We search for the pressure that brings the lattice parameter c of GaInS2 (P-6m2) to 15.36 Å ± 0.02 Å, using LDA in SIESTA 5.4.2. Runs are restricted to 0, 0.5, 1, 1.5 and 2 GPa, with no intermediate settings possible.

A first calculation at 0 GPa returns 15.46 Å. Because pressure usually shortens the lattice parameters, a value that is too high points to 0.5 GPa as the next setting. That run gives 15.36 Å. With the result this close to 15.36 Å, within the tolerance, no further runs are needed. The search took two runs.